Target: an electron affinity of 1.9 eV, within 0.1 eV. Candidates: 11 films with (11-20) faces that contain nitrogen. Method: HSE06 in VASP, one candidate per run. The geometries had been relaxed with r2SCAN before the present calculations. Known values of the band gap, from previous calculations, for all candidates:

<table>
<tr><th>candidate</th><th>crystal structure</th><th>film</th><th>band gap (eV)</th></tr>
<tr><td>Li5NCl2(11-20)</td><td>R-3m</td><td>7.2 Å</td><td>2.54</td></tr>
<tr><td>In3P2N(11-20)</td><td>P3m1</td><td>5.9 Å</td><td>1.35</td></tr>
<tr><td>ZnMoN2(11-20)</td><td>P6_3/mmc</td><td>7.2 Å</td><td>0.73</td></tr>
<tr><td>Sc3AlN4(11-20)</td><td>R-3m</td><td>7.8 Å</td><td>1.28</td></tr>
<tr><td>Al2PN(11-20)</td><td>R3m</td><td>8.7 Å</td><td>1.52</td></tr>
<tr><td>ZnGeN2(11-20)</td><td>R3m</td><td>6.4 Å</td><td>1.82</td></tr>
<tr><td>Al2In2P3N(11-20)</td><td>P3m1</td><td>5.8 Å</td><td>1.90</td></tr>
<tr><td>AlIn2P2N(11-20)</td><td>P3m1</td><td>7.7 Å</td><td>1.63</td></tr>
<tr><td>ScAl3N4(11-20)</td><td>P3m1</td><td>6.4 Å</td><td>3.67</td></tr>
<tr><td>ScAlN2(11-20)</td><td>R3m</td><td>11.5 Å</td><td>2.89</td></tr>
<tr><td>ScGaN2(11-20)</td><td>P3m1</td><td>6.7 Å</td><td>2.99</td></tr>
</table>

Earlier results for films with (11-20) faces that contain nitrogen show that those with a larger band gap mostly have a smaller electron affinity. This guides the choice of candidates. First, In3P2N(11-20) is calculated. Result: 4.2 eV. Since the value is above the target, the search moves to a larger band gap. ScAlN2(11-20), at 2.89 eV, yields 1.9 eV. This crystal is the one sought, and the search stops after two runs.